The task is to find, among 11 crystals of space group R-3c, a crystal with a minimum optical phonon frequency of 87.5 cm⁻¹, within 6.0 cm⁻¹. Each candidate is calculated in turn with PET-OMAD-S in UPET. The candidates and their mean atomic mass, which is known in advance, are as follows.

| candidate | mean atomic mass (u) |
|---|---|
| Ti2O3 | 28.75 |
| Sc2O3 | 27.58 |
| LuBO3 | 46.76 |
| AlCl3 | 33.33 |
| Zr3N | 71.92 |
| LuBS3 | 56.39 |
| CuAu2Sn3 | 135.60 |
| InF3 | 42.95 |
| AlF3 | 20.99 |
| GaBO3 | 25.71 |
| GaF3 | 31.68 |

Earlier results give us a hint for crystals of space group R-3c. Those whose mean atomic mass is higher mostly have a minimum optical phonon frequency that is lower, so we pick candidates with that in mind. Our first calculation is for GaBO3, and it gives a minimum optical phonon frequency of 200.9 cm⁻¹. Since the result is above the target, we pick a crystal with a higher mean atomic mass, namely LuBS3 (56.39 u). It gives 20.8 cm⁻¹. Drawing a straight line through the two latest results suggests a mean atomic mass of about 45.03 u. The closest remaining candidate is LuBO3 (46.76 u), which gives 86.9 cm⁻¹. This is close enough, so the search ends with this crystal after three runs.